# AlIn5P6 (Pmm2): share of P replaced by As needed for a chosen density

This search looks for the share of P replaced by As that brings the density of AlIn5P6 (Pmm2) to 5.315 g/cm³, within 0.040 g/cm³, using PBEsol in VASP. The settings open to us are limited to 0, 33.3, 66.7, 83.3 and 100 %.

First run at 0 % gives 4.449 g/cm³. First run at an end of the range: too low. Remaining settings all lie on one side, and 66.7 % is next, with 5.073 g/cm³. A straight line through the last two runs reaches the target at about 93 %. The nearest available setting is 100 %, which gives 5.327 g/cm³. This is within the tolerance, so the search ends.